Which of 10 crystals that contain potassium has a formation energy of −0.7918 eV/atom, within 0.1000 eV/atom? To answer this, I calculated the formation energy of one candidate after another with PBEsol in CP2K.

Each candidate's volume per atom was already available from earlier calculations. I list them here.

```
candidate                 volume per atom (Å³)
K2PtBr4 (P4/mmm)                         33.53
KCdBi (P4/nmm)                           33.74
K2Y2S3O (Pm)                             23.46
KLi2Sb (Heusler)                         23.19
KHF2 (R-3m)                              17.12
KSbP2 (Fd-3m)                            47.84
KNaF2 (R-3m)                             15.48
KClO3 (P2_1/m)                           17.76
KMgF3 (cubic perovskite)                 13.02
KInSe2 (I-42d)                           32.54
```

To choose among the candidates, I relied on earlier results for crystals that contain potassium: in these, the formation energy is mostly higher where the volume per atom is larger.

Starting with KLi2Sb, I obtain −0.4954 eV/atom.

To bring the result down, I turned to KClO3, which has a smaller volume per atom of 17.76 Å³. Its result is −0.7477 eV/atom.

That is within the tolerance of the target, and I stopped the search at this crystal.